Finding the biaxial strain in the (100) plane that gives WMoTe4 (Cm) a chosen band gap

Using LDA in VASP, we search for the biaxial strain in the (100) plane at which the band gap of WMoTe4 (Cm) comes to 0.58 eV, allowing a deviation of 0.01 eV. The crystal structures used here come from an earlier relaxation with rev-vdW-DF2. We can run the calculation only at -1, 0, +1 and +2 %.

The search opens with a run at 0 %. It yields 0.78 eV.
Too high a value and only one run leave the direction open. A second calculation at -1 % returns 0.83 eV.
Moving the wrong way on the last step, we switch to +1 %, on the other side, and find 0.74 eV.
The last step goes the right way but not far enough, so we move on to +2 %. It gives 0.58 eV.
With this value inside the tolerance, the search stops. It takes four runs in all.